This section determines the share of Si replaced by Ge at which Si (diamond) attains a longitudinal speed of sound of 4.93 km/s, with a tolerance of 0.10 km/s. All runs use revPBE in GPAW. Only the settings 0, 25, 50, 87.5 and 100 % can be computed.

We begin at 25 %. The result is 7.21 km/s.

This is too high. One run does not show which way to go, so a second run follows at 87.5 %. It gives 4.95 km/s.

The tolerance is satisfied. The search therefore ends.